The question was which share of Te replaced by Se brings the mean nearest-neighbour distance of Bi2Sb2Te5S (Pm) to 2.873 Å, give or take 0.007 Å. I answered it with PBE+D3(BJ) runs in VASP 6.6.1. Keep in mind that the settings are limited to 0, 40, 60, 80 and 100 %.

The starting point was 60 %, which gave 2.849 Å. That was below the target, and one run can't show the direction. A second run at 80 % gave 2.830 Å. A straight line through the two latest results hits the target near 35 %. The nearest setting is 40 %, and there the result was 2.870 Å. This lies within the tolerance of the target. The search took three runs.